This section searches 10 bismuth-doped crystals that contain sulfur for one whose substitution energy is 2.980 eV, within 0.070 eV. Each candidate is calculated separately with PBEsol in VASP. The change in volume per atom of each candidate, known from earlier calculations, is listed in the following table.

```json
[
  {"candidate": "Cd2Hg4Te3S3", "crystal structure": "P3m1", "defect": "Bi-doped, cell of 36 atoms", "change in volume (%)": 2.00},
  {"candidate": "CdS", "crystal structure": "wurtzite", "defect": "Bi-doped, cell of 36 atoms", "change in volume (%)": 2.21},
  {"candidate": "Ge2SnSe2S", "crystal structure": "P3m1", "defect": "Bi-doped, cell of 24 atoms", "change in volume (%)": 2.74},
  {"candidate": "Zn2Cd3Se2S3", "crystal structure": "Cm", "defect": "Bi-doped, cell of 30 atoms", "change in volume (%)": 3.04},
  {"candidate": "CoSbS", "crystal structure": "Pmn2_1", "defect": "Bi-doped, cell of 24 atoms", "change in volume (%)": 0.92},
  {"candidate": "Cd2SeS", "crystal structure": "R3m", "defect": "Bi-doped, −3% biaxial strain in the (0001) plane, cell of 28 atoms", "change in volume (%)": 2.52},
  {"candidate": "Co2CuS4", "crystal structure": "spinel", "defect": "Bi-doped, cell of 28 atoms", "change in volume (%)": 6.28},
  {"candidate": "Cu2ZnSnS4", "crystal structure": "I-42m", "defect": "Bi-doped, cell of 32 atoms", "change in volume (%)": 1.36},
  {"candidate": "InAgSeS", "crystal structure": "R3m", "defect": "Bi-doped, cell of 28 atoms", "change in volume (%)": 2.94},
  {"candidate": "Sn4TeS7", "crystal structure": "R3m", "defect": "Bi-doped, cell of 24 atoms", "change in volume (%)": 1.39}
]
```

The choice was guided by a trend found in earlier results for bismuth-doped crystals that contain sulfur: where the change in volume per atom is larger, the substitution energy is mostly higher as well.

1. The first calculation, for Bi-doped Cd2SeS, yields a substitution energy of 2.108 eV.
2. This result is too low, so a crystal with a larger change in volume per atom is taken next: Bi-doped Zn2Cd3Se2S3, with 3.04 %. It gives 2.944 eV.

This crystal is therefore the one sought.